The question here is which strain along [0001] under uniaxial stress brings the mean nearest-neighbour distance of NiPdSi (P-62m) to 2.352 Å, with a tolerance of 0.001 Å. The runs were done with PET-OMat-S in UPET 0.3.1. Keep in mind that runs can be done only at 0, +1.5, +3 and +4.5 %.

The search begins with a run at +1.5 %, which gives 2.363 Å. The result lies too high. A single run shows no direction, so we add one at +4.5 %, giving 2.352 Å. At +4.5 %, the result of 2.352 Å meets the target of 2.352 Å, after two runs.